Among 10 crystals that contain sulfur, we look for one with a band gap of 0.946 eV ± 0.060 eV. Candidates are calculated one by one with LDA in CP2K. The crystal structures had been relaxed with r2SCAN before these calculations.

The mean atomic mass of each candidate is known in advance and given below.

```
candidate      structure  mean atomic mass (u)
AgGaS2              P3m1                    60
MgHg7Se2S6          P3m1                   111
MgZn4S4O            Imm2                    43
MgCu7Se2S6          P3m1                    51
MgZn7Se2S6          P3m1                    52
Hg6Te5S            P-4m2                   156
Na3SbSeS3            R3m                    46
Mg3Zn3TeSe3S2         Pm                    58
Na4ZnCdS4           I222                    40
SnSeS               Imma                    77
```

The choice follows a trend from earlier results for crystals that contain sulfur: where the mean atomic mass is higher, the band gap is mostly smaller. Hg6Te5S is calculated first and gives 0.000 eV. The value is too low. Moving to a lower mean atomic mass, we take SnSeS, whose mean atomic mass is 77 u, and obtain 0.313 eV. This is too low, so the next candidate has a lower mean atomic mass: MgZn4S4O, at 43 u. It gives 1.345 eV. A straight line through the last two results puts the target at a mean atomic mass of about 56 u. Of the remaining candidates, Mg3Zn3TeSe3S2 comes nearest (58 u) and gives 0.947 eV. This crystal is the one that was looked for, so the search ends after four runs.